Goal: find the biaxial strain in the (100) plane at which SnO2 (rutile) has a density of 6.895 g/cm³ (±0.007 g/cm³). All runs used HSE06 in the unnamed plane-wave code. Runs are only available at 0, +1, +2 and +3 %.

First run at 0 %, result 6.942 g/cm³.
Stretching a crystal usually lowers its density. With the current value too high, that points to +2 %, and the run there gives 6.844 g/cm³.
The last two runs, joined by a straight line, put the target near +1.0 %. The closest available, +1 %, gives 6.892 g/cm³.
This is within the tolerance, and the search is done.